Which of 10 crystals that contain arsenic has a band gap of 0.460 eV, within 0.030 eV? The band gap is calculated for one candidate at a time with LDA (VWN) in FLEUR MaX-R8.1. Lattice and atomic positions were taken from an earlier relaxation carried out with PBE.

The following table lists the candidates with their mean atomic mass, which is known beforehand.

```
candidate	mean atomic mass (u)
AlGa2As3 (Imm2)	65
In3As2P (I-4m2)	88
Al2BiAs (P3m1)	84
Al2GaAs3 (I-4m2)	58
AlInSbAs (Pmm2)	85
AuAsO2 (R-3m)	76
GaAs (P4/mmm)	72
Al3Sb2As (P3m1)	67
GaAlAs2 (P-4m2)	62
AgAs2 (Pnnm)	86
```

In earlier results for crystals that contain arsenic, those with a higher mean atomic mass mostly had a smaller band gap. This trend is used to decide which candidate to try next. The first candidate is AlInSbAs, with a band gap of 0.000 eV. The value is too low. We move to a lower mean atomic mass and take Al3Sb2As (67 u), which gives 0.221 eV. The value is too low, so the search turns to a lower mean atomic mass: Al2GaAs3, at 58 u, gives 0.905 eV. A straight line through the last two results puts the target at a mean atomic mass of about 64 u. Of the remaining candidates, AlGa2As3 comes nearest (65 u), and it gives 0.459 eV. This crystal is the one that was looked for, so the search ends here.